Tuning the minimum direct gap of MgCdSeS (P3m1) by pressure

The aim is to find the pressure at which the minimum direct gap of MgCdSeS (P3m1) reaches 1.775 eV, within 0.010 eV. This is determined by calculations with PBEsol in FLEUR. Calculations can be carried out only at the following settings: 0, 1.5, 3 and 6 GPa.

The first run, at 0 GPa, gives 1.621 eV.

The value from the first run was too low, and that run already used an extreme setting. So the search can only go one way. 3 GPa comes next and gives 1.772 eV.

As this is within the tolerance of the target value, no further runs were made. The search required two runs.